**Search over biaxial strain in the (10-10) plane for a chosen volume per atom of La2CdAu4Ge (R-3m)**

The question for this entry: at which biaxial strain in the (10-10) plane does the volume per atom of La2CdAu4Ge (R-3m) reach 22.56 Å³, within 0.02 Å³? We answer it with PBEsol calculations in VASP 6.6.1. Calculations can be done at 0, +0.8, +1.6 and +2.4 %, and at no other setting.

At 0 % the result is 22.13 Å³. The value so far is too low. Since stretching a crystal usually gives it more volume, the next setting to try is +1.6 %, which gives 22.40 Å³. From the last two runs, a straight line predicts the target at roughly +2.55 %. The nearest setting on offer is +2.4 %. It yields 22.55 Å³. The result lies within the tolerance, and we stop the search at this point.